From a set of 12 films with (110) faces, a crystal with an electron affinity of 4.987 eV, allowing a deviation of 0.100 eV, is to be found. Each candidate is calculated individually in GPAW 26.7.0 at the PBE level. The geometries are those obtained from an earlier relaxation with PBEsol.

The band gap of each candidate, known from earlier calculations, is listed below.

| candidate | crystal structure | film | band gap (eV) |
|---|---|---|---|
| SrF2(110) | fluorite | 10.2 Å | 5.50 |
| Pb2SeS(110) | P4/mmm | 9.0 Å | 0.69 |
| BeTe(110) | zinc blende | 6.0 Å | 1.11 |
| SrSnS2(110) | – | 8 Å, Sn at the surface | 1.00 |
| SiO2(110) | rutile | 8.9 Å | 3.48 |
| Ta2O5(110) | Cmmm | 11.1 Å | 2.43 |
| C(110) | diamond | 7.5 Å, H-capped | 2.15 |
| PbS(110) | rock salt | 4.2 Å | 1.75 |
| K2SiF6(110) | Fm-3m | 8.6 Å | 6.51 |
| BeSnP2(110) | I-42d | 5.7 Å | 0.21 |
| B3AsP2(110) | – | 10 Å, As at the surface | 0.53 |
| GeSe2(110) | I-42d | 10.2 Å | 1.36 |

For films with (110) faces, it is known from earlier results that a larger band gap is mostly accompanied by a smaller electron affinity. This trend is used to select the next candidate.

For BeTe(110), the first candidate, the calculated electron affinity is 4.290 eV. This result is below the target, so a crystal with a smaller band gap is taken next: BeSnP2(110), whose band gap is 0.21 eV. It gives 4.962 eV. With this result inside the tolerance, the crystal is identified as the one sought, after two runs.